The aim was to find the pressure at which the lattice parameter a of Rb6BiAs (P4/mmm) reached 5.655 Å within 0.020 Å. This was determined from PBE+D3 calculations in CP2K. The grid of settings comprised 0, 1.5, 3, 4.5 and 6 GPa only.

The search began at 0 GPa, where the value was 6.209 Å.

The value obtained so far was too high. Since pressure usually shortens the lattice parameters, the next run used 3 GPa, which gave 5.818 Å.

A linear estimate from the last two runs placed the target near 4.3 GPa, so the next run was made at 4.5 GPa, the closest available setting. It gave 5.703 Å.

The value had moved towards the target without reaching it, so the search continued in the same direction at 6 GPa, giving 5.611 Å.

No setting met the tolerance. The target of 5.655 Å lay between the results for 4.5 GPa and 6 GPa, which are neighbouring settings, but neither result was close enough. The closer one was 6 GPa, with 5.611 Å. Linear interpolation between the two results placed the target at about 5.3 GPa.

For reference, the runs were collected in the table below, arranged in the sequence in which they were made.

```
pressure (GPa)  a (Å)
0               6.209
3               5.818
4.5             5.703
6               5.611
```